# On the share of Ge replaced by Pt required for a given gap between filled and empty levels of GeSe (Pnma)

The question is at which share of Ge replaced by Pt the gap between filled and empty levels of GeSe (Pnma) reaches 0.667 eV, within 0.050 eV. I approached it with r2SCAN+rVV10 calculations in VASP. No settings other than 0, 6.25, 12.5 and 25 % can be used for the runs.

At 0 %, the calculation gives 1.023 eV. An extreme setting was used first, and the value it produced is too high. The remaining options are all on one side, so the next run is at 6.25 %, with the result 0.773 eV. Going further in the same direction, at 12.5 %, the result was 0.528 eV. This concludes the search without success. The results for 6.25 % and 12.5 % lie on either side of the target of 0.667 eV, and no setting exists between them, but both miss the tolerance. Closest is 6.25 %, which gives 0.773 eV. Linear interpolation puts the target at approximately 9.0 %.

For completeness, the runs are listed here in the order in which they were done.

| share replaced (%) | gap between filled and empty levels (eV) |
|---|---|
| 0 | 1.023 |
| 6.25 | 0.773 |
| 12.5 | 0.528 |